Matching a target volume per atom within a set of crystals of space group Fm-3m

The question is which of 16 crystals of space group Fm-3m reaches a volume per atom of 31.662 Å³ within 0.800 Å³. Calculations with PET-MAD-S 1.6+D3(BJ) in UPET 0.3.1 address one candidate at a time. The table lists the mean atomic mass of each candidate, known beforehand.

| candidate | mean atomic mass (u) |
|---|---|
| Cs2TaNbS6 | 73 |
| SrV2O6 | 32 |
| K2NaAsCl6 | 39 |
| Cs2PbCl6 | 76 |
| Rb2TaNbS6 | 64 |
| Cs2SiF6 | 45 |
| Cs2SnF6 | 55 |
| K2TaNbS6 | 54 |
| Sr2TaAlO6 | 48 |
| Ba2ZnWO6 | 62 |
| Ba2MgSO6 | 43 |
| Cs2AgSbI6 | 126 |
| HfTiPb2O6 | 74 |
| Ba2YNbO6 | 55 |
| Na2TeBr6 | 73 |
| Na2TaNbS6 | 51 |

Guide for the choice: in earlier results on crystals of space group Fm-3m, those with a higher mean atomic mass mostly had a larger volume per atom.

The first candidate is Sr2TaAlO6, with a volume per atom of 11.695 Å³. The value is too low. Cs2PbCl6, with a higher mean atomic mass of 76 u, comes next and gives 31.300 Å³. This crystal is the one sought. Search complete.